This section shows how to search a set of 11 crystals of space group R-3m for a heat capacity at 300 K of 24.1 J/(K·mol of atoms), within 0.4 J/(K·mol of atoms). The heat capacity at 300 K of each candidate is calculated in turn with r2SCAN in VASP. The following table gives the volume per atom for every candidate. These values were obtained in earlier calculations.

```
candidate	volume per atom (Å³)
CoPdO2	10.267
MgHgO2	13.357
Pd	15.025
Zr2AlB6	9.801
CaHgO2	17.460
Rh	13.802
CoPtO2	10.272
Ir	14.338
InBiTe2	33.727
Cu	11.479
ZrAl2B6	9.290
```

Among crystals of space group R-3m, a larger volume per atom has mostly gone together with a higher heat capacity at 300 K in earlier results. This helps us decide which candidate to try next.

For the first run we choose CoPdO2, and obtain 17.8 J/(K·mol of atoms). We are below the target, so we look for a larger volume per atom. The choice falls on Pd, with 15.025 Å³, which gives 25.9 J/(K·mol of atoms). From a straight line through the last two results we estimate a volume per atom of about 13.968 Å³. The best match among the remaining crystals is Rh (13.802 Å³), for which we find 25.0 J/(K·mol of atoms). Since the value is too high, the next candidate should have a smaller volume per atom. We take Cu (11.479 Å³) and find 24.3 J/(K·mol of atoms). This is the crystal we were looking for, and the search ends here after four runs.